The question is which share of Au replaced by W brings the lattice parameter a of Au (bcc) to 3.2171 Å within 0.0050 Å. I calculate this with r2SCAN in VASP. My calculations cover 0, 25, 50, 75 and 100 % and nothing else.

Starting at 75 %, I get 3.1982 Å. This is below the target, and one run does not show which way to move. A second run at 100 % gives 3.1731 Å. The last two runs, joined by a straight line, point to about 56 %. I take 50 % as the nearest setting and obtain 3.2138 Å. That is close enough to the target of 3.2171 Å, and the search ends here.